A crystal with a set maximum zone-centre phonon frequency without LO shift, chosen from crystals with the Heusler structure

This section searches 10 crystals with the Heusler structure for one whose maximum zone-centre phonon frequency without LO shift is 154.51 cm⁻¹, within 6.00 cm⁻¹. Each candidate is calculated in turn with PBE in VASP. Values of the volume per atom for all candidates come from earlier calculations and are shown here.

| candidate | volume per atom (Å³) |
|---|---|
| MnNi2P | 11.54 |
| VCo2Pb | 14.36 |
| TaAlRu2 | 14.77 |
| LaTiPt2 | 20.60 |
| InSn2Sb | 28.09 |
| Al2NiRu | 12.82 |
| ScAuHg2 | 20.41 |
| Ni2AuSn | 14.92 |
| MnGaCo2 | 11.67 |
| Al2NiCu | 12.65 |

Since earlier results for crystals with the Heusler structure show that those with a larger volume per atom mostly have a lower maximum zone-centre phonon frequency without LO shift, the volume per atom of each candidate offered a guide to where its maximum zone-centre phonon frequency without LO shift would lie. The search starts with Ni2AuSn, which gives a maximum zone-centre phonon frequency without LO shift of 185.08 cm⁻¹. This is too high, so a crystal with a larger volume per atom is next: ScAuHg2, whose volume per atom is 20.41 Å³. It gives 157.04 cm⁻¹. This is the crystal sought, since its result meets the target of 154.51 cm⁻¹.